The task is to find which of 13 crystals that contain titanium has a formation energy of -0.178 eV/atom, within 0.040 eV/atom. We calculate the formation energy for one candidate at a time with PET-OMat-S in UPET.

We start from the mean nearest-neighbour distance of each candidate, which earlier calculations provide. The table shows the values.

\begin{tabular}{lrr}
\hline
candidate & structure & mean nearest-neighbour distance (Å) \\
\hline
ZrTi2MoSi4 & Pmmm & 2.586 \\
Ti3Cr3Al2C4 & P3m1 & 2.156 \\
TiCr2Ga5 & I4/mmm & 2.630 \\
TiNbAl2Rh4 & Pmm2 & 2.601 \\
TiTaC2 & R3m & 2.062 \\
TiTaNb4N6 & P3m1 & 2.182 \\
TiTaW2Mo4 & R-3m & 2.737 \\
Ti5VC4 & P-3m1 & 2.085 \\
TiAlW & Fmm2 & 2.699 \\
TiMn6Al3As3 & P-6m2 & 2.534 \\
HfTi5C3N3 & Pm & 2.144 \\
MgTiSb2S6 & R3 & 2.492 \\
NaTiIN & R3m & 2.466 \\
\hline
\end{tabular}

Within crystals that contain titanium, earlier results link the two properties. Crystals with a larger mean nearest-neighbour distance mostly have a higher formation energy, and we pick the next candidate with this in mind.

1. Our first candidate, Ti5VC4, gives a formation energy of -0.669 eV/atom.
2. To bring the result up, we choose MgTiSb2S6, whose mean nearest-neighbour distance of 2.492 Å is larger. Its result is -0.749 eV/atom.
3. The result for MgTiSb2S6 breaks the rule of thumb, a reminder that the mean nearest-neighbour distance is not the only factor. The search continues. Since the result is too low, the next candidate should have a larger mean nearest-neighbour distance. We take TiTaW2Mo4 (2.737 Å) and get -0.135 eV/atom.
4. From a straight line through the last two results, the target should sit at a mean nearest-neighbour distance of about 2.720 Å. TiAlW, with 2.699 Å, is the nearest remaining candidate and gives -0.176 eV/atom.

That matches the target within the tolerance, and the search ends with this crystal.